The volume per atom of 11 crystals of three elements is calculated one by one with MACE-MPA-0 (MACE) until one reaches 19.5 Å³ within 0.8 Å³. Table of candidates with mean atomic mass, known in advance:

```json
[
  {"candidate": "KOs2S6 (Fd-3m)", "mean atomic mass (u)": 68.0},
  {"candidate": "Nb2Cd3Sb4 (P-43m)", "mean atomic mass (u)": 112.2},
  {"candidate": "NbAl6Mo (Cmmm)", "mean atomic mass (u)": 43.8},
  {"candidate": "FeNi3B4 (Pm)", "mean atomic mass (u)": 34.4},
  {"candidate": "Ge3SnS4 (Pmmm)", "mean atomic mass (u)": 58.1},
  {"candidate": "RbVCl3 (P6_3/mmc)", "mean atomic mass (u)": 48.6},
  {"candidate": "Pd3PtS4 (Fmmm)", "mean atomic mass (u)": 80.3},
  {"candidate": "Li4ClF3 (Pm-3m)", "mean atomic mass (u)": 15.0},
  {"candidate": "SrCeH6 (R-3m)", "mean atomic mass (u)": 29.2},
  {"candidate": "Pb4TeSe3 (R-3m)", "mean atomic mass (u)": 149.2},
  {"candidate": "ScTi3O4 (Cmmm)", "mean atomic mass (u)": 31.6}
]
```

Among crystals of three elements, those with a higher mean atomic mass have mostly had a larger volume per atom in earlier results, so the search uses mean atomic mass as a guide.

Pb4TeSe3 first. Result 31.5 Å³. Too high, so the search moves to a lower mean atomic mass. Pd3PtS4, with 80.3 u, gives 19.3 Å³. Accepted as the crystal looked for. Total: two runs.